We are given 10 germanium-doped crystals and wish to find one whose change in volume per atom lies within 0.100 % of 1.124 %. The change in volume per atom is computed for a single candidate at a time, with rVV10 in the unnamed plane-wave code. We begin with the distance to the site's neighbours of each candidate, known from previous calculations and set out below.

```
candidate,crystal structure,defect,mean distance to neighbours (Å)
Al4Se3S,P3m1,"Ge-doped, cell of 32 atoms",2.5734
BiSbTe3,R3m,"Ge-doped, cell of 35 atoms",3.1225
SiS2,CdI2 type,"Ge-doped, cell of 27 atoms",2.4198
Bi4Sb2Te9,C2/m,"Ge-doped, cell of 30 atoms",3.1099
Bi2Te3,R-3m,"Ge-doped, cell of 35 atoms",3.1175
In3Te4,R-3m,"Ge-doped, cell of 28 atoms",3.0449
Bi3SbTe5Se,Cm,"Ge-doped, cell of 40 atoms",3.0733
Bi4Se3,R-3m,"Ge-doped, cell of 28 atoms",2.9723
PtSe2,CdI2 type,"Ge-doped, cell of 27 atoms",2.6219
ZrS2,CdI2 type,"Ge-doped, cell of 27 atoms",2.8692
```

We are guided by earlier results for germanium-doped crystals: within this group, a larger distance to the site's neighbours mostly goes with a smaller change in volume per atom.

1. The search opens with Ge-doped Al4Se3S, which gives 0.285 %.
2. Since the value is too low, we choose Ge-doped SiS2, with a smaller distance to the site's neighbours of 2.4198 Å, and obtain 1.185 %.

This is the crystal that meets the target of 1.124 %, and we stop after two runs.